The question addressed here is which of 13 crystals that contain strontium has a transverse speed of sound of 2.20 km/s, within 0.09 km/s. The transverse speed of sound is calculated with r2SCAN in VASP for one candidate at a time. For each of the candidates, the volume per atom is known from previous calculations, as summarised in the table that follows.

| candidate | structure | volume per atom (Å³) |
|---|---|---|
| K5Sr2P3 | I4/mmm | 33.59 |
| Sr3SbN | Pm-3m | 28.03 |
| SrHfO3 | cubic perovskite | 13.84 |
| SrBr2 | fluorite | 33.89 |
| SrPbO3 | Imma | 14.92 |
| SrSi2 | I4_1/amd | 22.79 |
| SrAlGeH | P3m1 | 19.42 |
| Sr6BiAsN2 | Fm-3m | 27.56 |
| Sr6SiGeO2 | P4/mmm | 25.71 |
| SrGeO3 | cubic perovskite | 11.06 |
| SrZrO3 | cubic perovskite | 14.30 |
| SrPbO3 | cubic perovskite | 15.22 |
| SrMgSi | P4/nmm | 25.80 |

Previous results for crystals that contain strontium suggest an opposing trend: where the volume per atom is larger, the transverse speed of sound is mostly lower, and the search draws on this.

The search begins with Sr3SbN, whose transverse speed of sound comes out as 2.96 km/s. Since this is too high, a crystal with a larger volume per atom is taken next: SrBr2, with a volume per atom of 33.89 Å³, which gives 1.66 km/s. Drawing a straight line through the two most recent results places the target near a volume per atom of 31.46 Å³, so K5Sr2P3, the closest of those left at 33.59 Å³, is calculated next and yields 2.42 km/s. After three runs, the search ends without a match. Taken together with the rule that guided the selection, the results so far place the wanted crystal at a volume per atom between 33.59 Å³ and 33.89 Å³, yet none of the candidates still untried falls within that interval. The closest result obtained was that of K5Sr2P3, at 2.42 km/s.